The aim is to find the share of In replaced by Sc at which the density of In2O3 (Pbcn) reaches 6.74 g/cm³, within 0.10 g/cm³, using PBE calculations in VASP 6.6.1. We can run the calculations at 0, 25, 50, 75 and 100 %, and at no other settings.

At 75 %, the first result is 4.83 g/cm³.

Since the value is too low and a single run gives no direction, 100 % is tried next, with a result of 3.96 g/cm³.

Next, 25 % is chosen as the setting nearest to 20 %, where a straight line through the last two runs meets the target. It gives 6.43 g/cm³.

That step went the right way but not far enough, so the next run is at 0 %. It gives 7.17 g/cm³.

At this point the search stops with no setting inside the tolerance. For the neighbours 0 % and 25 % the results enclose 6.74 g/cm³, and the nearer one is 25 %, with 6.43 g/cm³. Drawing a straight line between the two results gives about 15 % for the target.